The aim of this numerical experiment is to find the biaxial strain in the (0001) plane at which the minimum direct gap of GaInO3 (P6_3/mmc) reaches 4.14 eV, within 0.02 eV, using mBJ calculations in VASP. The structures used here were not relaxed in the present calculations but had previously been relaxed with PBEsol. The setup permits computations at -2, -1, 0, +1 and +2 %, and no further settings are included in the series.

The search opens with a run at -1 %, which gives 4.09 eV. The first value is below the target, and to learn which direction to take, we perform a second run at -2 %, where the result is 4.15 eV. Since this falls inside the tolerance, the search ends, after two runs in total. Interpolation between the results places the exact value of 4.14 eV at about -1.83 %.